**Crystal selection by mean nearest-neighbour distance among crystals of two elements**

The question is which of 11 crystals of two elements has a mean nearest-neighbour distance equal to 3.04 Å to within 0.04 Å. Candidates are calculated one after another with PBE, using the unnamed plane-wave code.

The mean atomic mass of each candidate is already known and is listed below.

```
candidate         mean atomic mass (u)
NbP (I4_1md)                     61.94
PtAs2 (Pa-3)                    114.97
Ru3Mo (P6_3/mmc)                 99.79
FeTe2 (Pnnm)                    103.68
CdF2 (P4_2/mnm)                  50.14
Nb2W (P-3m1)                    123.22
GdB6 (Pm-3m)                     31.73
IrO2 (P4_2/mnm)                  74.74
TaGe2 (P6_222)                  108.74
HoB2 (P6/mmm)                    62.18
ZnPb3 (I4/mmm)                  171.74
```

Earlier results for crystals of two elements show that those with a higher mean atomic mass mostly have a larger mean nearest-neighbour distance. This guides the choice of candidates. The search begins with FeTe2, which gives 2.56 Å. Since the value falls short of the target, the search moves to a higher mean atomic mass. Nb2W, at 123.22 u, gives 2.82 Å. To raise the result, ZnPb3 is chosen, whose mean atomic mass is higher (171.74 u). Its value is 3.42 Å. Search terminated without result. From the results so far and the search rule, the sought crystal should have a mean atomic mass between 123.22 u and 171.74 u. None of the untried candidates falls in this interval. Closest value obtained: 2.82 Å, for Nb2W.